Using PBE in VASP, candidates from 12 crystals that contain tantalum are calculated one after another until one has a volume per atom of 14.6 Å³, within 0.3 Å³.

Each candidate's mean atomic mass is known beforehand, as listed below.

```
candidate           mean atomic mass (u)
Ba2TiTaO6 (P4/mmm)                 59.95
ZrTa3Si4 (Pm)                      93.30
Ta2CoMo (Heusler)                 129.20
TaFeO4 (Cmcm)                      50.13
TiTaSiGe (Pmmm)                    82.38
HfTa3W2N6 (Pmm2)                   97.76
TmTa4Mn8 (I4/mmm)                 102.48
TiTaSiC3 (C222_1)                  48.82
ZrTa2 (I4/mmm)                    151.04
ScTaO4 (P-4m2)                     48.32
Ta3Nb (Fm-3m)                     158.94
ZrHfTaO6 (P-3m1)                   60.74
```

The choice is guided by earlier results for crystals that contain tantalum: where the mean atomic mass is higher, the volume per atom is mostly larger as well. The first candidate is ScTaO4. Its volume per atom comes out at 10.8 Å³. Too low, so next is HfTa3W2N6, with its higher mean atomic mass (97.76 u). It comes out at 10.8 Å³. Below the target. A higher mean atomic mass is tried with ZrTa2 (151.04 u), which gives 19.9 Å³. The last two results, on a straight line, call for a mean atomic mass near 120.01 u. Ta2CoMo comes closest with 129.20 u and gives 15.7 Å³. That is too high, so a crystal with a lower mean atomic mass is next: TmTa4Mn8, at 102.48 u. It gives 14.5 Å³. That matches the target of 14.6 Å³, so this is the crystal sought. The search ends after five runs.